Minimum direct gap of SnS2 (CdI2 type) as a function of number of layers

Aim: to find the number of layers at which the minimum direct gap of SnS2 (CdI2 type) reaches 3.08 eV, within 0.01 eV. Method: PBE0@PBE calculations in GPAW 26.7.0. Geometries were taken from a prior relaxation with rVV10. Only the settings 1, 2, 3 and 4 layers are available for the calculations.

Starting at 2 layers, the calculation yields 3.11 eV. Too high. To learn which direction lowers it, the next run is at 3 layers, which gives 3.08 eV. With this result inside the tolerance, the search is concluded.